The aim is a density of 8.668 g/cm³ for CoCuSn2 (P-3m1), within 0.010 g/cm³, by changing the biaxial strain in the (11-20) plane. Each setting was calculated with PBEsol, using Quantum ESPRESSO. Since the calculations can only be done at -2.4, -1.6, -0.8 and 0 %, the question really comes down to which of these settings gets closest.

At −2.4 %, the starting point, the result is 8.866 g/cm³.

The current result is too high, and stretching a crystal usually lowers its density. Putting those two together, the next setting to try was −0.8 %. It gave 8.726 g/cm³.

If the value changed linearly, the target would be reached near −0.14 %. So the next run is at 0 %, the nearest setting available, giving 8.666 g/cm³.

This result is within the tolerance, which ends the search.